### A survey of crystals of space group P6/mmm for a prescribed density of states near the Fermi level

The aim here is to identify, among 13 crystals of space group P6/mmm, a crystal whose density of states near the Fermi level equals 0.50 states/eV per atom within 0.02 states/eV per atom. Candidates are calculated one after another with r2SCAN in VASP. The structures used here are those obtained from a previous relaxation with PBE.

Known values of the mean atomic mass for all candidates are collected in the table below.

```json
[
  {"candidate": "ScCo3P2", "mean atomic mass (u)": 47},
  {"candidate": "CaGa2", "mean atomic mass (u)": 60},
  {"candidate": "LaPd5", "mean atomic mass (u)": 112},
  {"candidate": "LuRu5", "mean atomic mass (u)": 113},
  {"candidate": "LaOs3Pb2", "mean atomic mass (u)": 187},
  {"candidate": "ZrAg3B2", "mean atomic mass (u)": 73},
  {"candidate": "NaHg2", "mean atomic mass (u)": 141},
  {"candidate": "HfCo3P2", "mean atomic mass (u)": 70},
  {"candidate": "LuCo3P2", "mean atomic mass (u)": 69},
  {"candidate": "ZrCo3P2", "mean atomic mass (u)": 55},
  {"candidate": "LaFe3Sn2", "mean atomic mass (u)": 91},
  {"candidate": "MgB2", "mean atomic mass (u)": 15},
  {"candidate": "MoGe", "mean atomic mass (u)": 84}
]
```

In earlier results for crystals of space group P6/mmm, the mean atomic mass and the density of states near the Fermi level mostly rise together, those with a higher mean atomic mass having a higher density of states near the Fermi level. This serves as a guide to the choice.

1. For LaFe3Sn2, the first candidate, the calculation yields 0.68 states/eV per atom.
2. To lower the result, the search moves to a lower mean atomic mass, selecting ZrCo3P2 (55 u). The value obtained is 0.69 states/eV per atom.
3. The result for ZrCo3P2 has moved away from the target, contrary to the rule of thumb, which indicates that the mean atomic mass is not the only factor involved. The search nonetheless continues. Since the value exceeds the target, the next candidate should have a lower mean atomic mass. The choice falls on MgB2 (15 u), which gives 0.22 states/eV per atom.
4. A straight line through the last two results places the target at a mean atomic mass of about 39 u. Of the remaining candidates, ScCo3P2 comes closest, with 47 u, and gives 0.51 states/eV per atom.

The result matches the target of 0.50 states/eV per atom, so this crystal is the one sought.